## ZrNbF6 (Fm-3m): choice of biaxial strain in the (001) plane for a target in-plane stress

This entry looks for the biaxial strain in the (001) plane at which ZrNbF6 (Fm-3m) has an in-plane stress of -4.8 GPa, within 0.9 GPa. The runs use PBEsol in VASP 6.6.1. The settings that can be computed are -3, -1.5, +1.5 and +3 %.

Starting at -3 % gives a value of -10.3 GPa. A value that is too low calls for a change of setting. It is known that more stretching needs more tensile stress. This points to +1.5 %. With +1.5 %, the value is 3.9 GPa.

A straight line through the last two runs reaches the target at about -1.3 %. The nearest available setting is -1.5 %. It gives -4.7 GPa. That is within the allowed distance from -4.8 GPa. The search is complete.